Using r2SCAN in VASP 6.6.1, I search for the pressure that gives Zn3P2 (Ia-3) a density of 5.570 g/cm³, with a tolerance of 0.040 g/cm³. The available settings are 0, 5, 10, 15 and 20 GPa. I cannot run the calculation at any other value.

I start at 5 GPa, which gives 4.973 g/cm³.

The value so far is too low. Since pressure raises the density, I moved to 15 GPa, which gave 5.410 g/cm³.

A straight line through the last two runs reaches the target at about 18.7 GPa. The nearest available setting is 20 GPa, which gives 5.594 g/cm³.

That is within the tolerance, so the search stops here.